Question: at which strain along [11-20] under uniaxial stress does the minimum optical phonon frequency of AlN (wurtzite) reach 227.0 cm⁻¹, within 0.7 cm⁻¹? Calculations with PBE in Quantum ESPRESSO 7.5 answer it. The calculations can be done at -4.5, -3, -1.5 and 0 % and at no other setting.

Start at 0 %. Result: 235.8 cm⁻¹. A value that is too high at an end setting leaves one direction open. The search takes that direction. -1.5 % gives 231.4 cm⁻¹. The last two runs define a straight line. It hits the target near -3.0 %. The run at -3 %, the nearest setting, gives 226.6 cm⁻¹. The tolerance is met. The search stops here.